The task is to find the biaxial strain in the (100) plane at which La4TeS3O4 (Cm) has an in-plane stress of -0.69 GPa. A deviation of 0.10 GPa is allowed. Each run uses PBE in VASP. Only a fixed set of settings is available. These are -1, -0.5, +0.5 and +1 %.

We begin with +1 %. This gives 1.27 GPa.
So far the result is too high. Since more stretching needs more tensile stress, we move to -0.5 %. The result is -0.64 GPa.
This result matches -0.69 GPa within the tolerance. So the search is complete.